## Search among films that contain antimony for a target ionisation energy

The search concerns 13 films that contain antimony, of which one with an ionisation energy of 4.482 eV (within 0.050 eV) is wanted. Each ionisation energy is calculated separately with PBEsol in VASP 6.6.1. Earlier calculations give the following values of the mean nearest-neighbour distance for the candidates.

| candidate | crystal structure | film | mean nearest-neighbour distance (Å) |
|---|---|---|---|
| Ga3SbP2(11-20) | P3m1 | 4.0 Å | 2.35 |
| Al3SbAs2(11-20) | P3m1 | 10.3 Å | 2.48 |
| In5BiSb4(100) | Imm2 | 7.0 Å | 2.83 |
| AlInSbAs(11-20) | P3m1 | 13.0 Å | 2.55 |
| InSb(110) | – | 9 Å, Sb at the surface | 2.81 |
| In5Bi2Sb3(110) | – | 12 Å, Bi at the surface | 2.82 |
| NaMgSb(100) | P4/nmm | 11.5 Å | 2.92 |
| In3SbAsP(11-20) | P3m1 | 6.5 Å | 2.62 |
| Ga2In3Sb5(100) | C2 | 10.1 Å | 2.78 |
| MnSbS2Br(010) | C2/m | 3.8 Å | 2.44 |
| Al4SbAs3(10-10) | – | 14 Å, Sb at the surface | 2.47 |
| AlIn2Sb2N(11-20) | P3m1 | 6.2 Å | 2.35 |
| ZnSb2O6(001) | P4_2/mnm | 9.3 Å | 1.95 |

Earlier results for films that contain antimony show that a larger mean nearest-neighbour distance mostly goes with a lower ionisation energy. This is used to guide the choice.

For MnSbS2Br(010), taken first, the ionisation energy is found to be 5.386 eV. The value lies above the target. The next candidate, Ga2In3Sb5(100), has a larger mean nearest-neighbour distance (2.78 Å) and yields 4.833 eV. This is too high, so a crystal with a larger mean nearest-neighbour distance is taken next: NaMgSb(100), with 2.92 Å. It gives 4.181 eV. With a straight line through the last two results, the target is placed at a mean nearest-neighbour distance of about 2.86 Å. Of the candidates left, In5BiSb4(100) is nearest, at 2.83 Å, and the result is 4.506 eV. The target value of 4.482 eV is reached with this crystal, after four runs in total.